For ZrCrN2 (P4/mmm), the question is which biaxial strain in the (001) plane brings the density to 6.75 g/cm³, within 0.01 g/cm³. Runs with LDA in CP2K settle it. Only a discrete set of settings can be examined here, namely 0, +0.75, +1.5 and +2.25 %.

The search starts at 0 %, where the calculation gives 6.92 g/cm³.

The value so far is too high. Since stretching a crystal usually lowers its density, the next setting lies on the side that corrects this, and it is +1.5 %. It gives 6.75 g/cm³.

That is within the tolerance, and the search stops here.